Finding the biaxial strain in the (100) plane that gives TiO2 (I4_1/amd) a wanted volume per atom

The aim is to find the biaxial strain in the (100) plane at which TiO2 (I4_1/amd) has a volume per atom of 11.24 Å³, to within 0.06 Å³. Runs are made with Buckingham in LAMMPS. The calculations are limited to -1.5, 0, +1.5 and +3 %, and no other settings are possible.

The first run, at 0 %, gives 11.34 Å³. So far the result is too high. From physics we know that stretching a crystal usually gives it more volume. Following that, the next run is at -1.5 %, which gives 11.06 Å³. No available setting meets the tolerance. The target 11.24 Å³ falls between the results of the neighbouring settings -1.5 % and 0 %. Of these, 0 % comes closest, at 11.34 Å³. Drawing a straight line between the two results, the target would be reached at about -0.5 %.